**A search among crystals that contain phosphorus for a given maximum zone-centre phonon frequency without LO shift**

The question is which of 15 crystals that contain phosphorus has a maximum zone-centre phonon frequency without LO shift of 246.45 cm⁻¹, within 50.00 cm⁻¹. The maximum zone-centre phonon frequency without LO shift is calculated with PBE+D3(BJ) in the unnamed plane-wave code, one candidate at a time. The volume per atom of each candidate, known from earlier calculations, is listed below.

```
candidate    structure  volume per atom (Å³)
Lu2PBrCl2         P2/m                  30.2
AlB3P2N2          Imm2                  14.0
SiGe5AsP5           Cm                  20.1
TaPBr8            P2/m                  28.9
SiGeP2              Cm                  19.5
Al2PBrCl2         P2/m                  26.3
TiGePTe2           R3m                  22.2
PtP2             P-3m1                  14.5
P4SeS5              Cm                  19.1
Ti2Cd2P3Cl3       C2/m                  20.4
SrHgPBr           Pmm2                  29.2
AlB5P3N3          Amm2                  12.5
NbPBr            P-6m2                  19.4
YPbPI2           P-6m2                  41.5
GaB3P2N2          Pmm2                  13.0
```

For crystals that contain phosphorus, earlier results show that a larger volume per atom mostly goes with a lower maximum zone-centre phonon frequency without LO shift, and this guides the choice. The calculation for PtP2, taken first, yields 317.56 cm⁻¹. Too high. Moving to a larger volume per atom, the next candidate is P4SeS5 (19.1 Å³), which gives 442.72 cm⁻¹. Contrary to the rule of thumb, P4SeS5 lies further from the target, which shows that the volume per atom does not decide alone. The search continues. Since the result is too high, Ti2Cd2P3Cl3 is taken next, with its larger volume per atom of 20.4 Å³. It gives 367.64 cm⁻¹. Since the result lies above the target, the next candidate should have a larger volume per atom. The choice is TiGePTe2 (22.2 Å³), giving 291.41 cm⁻¹. This is the crystal in question, and no further candidates need be examined.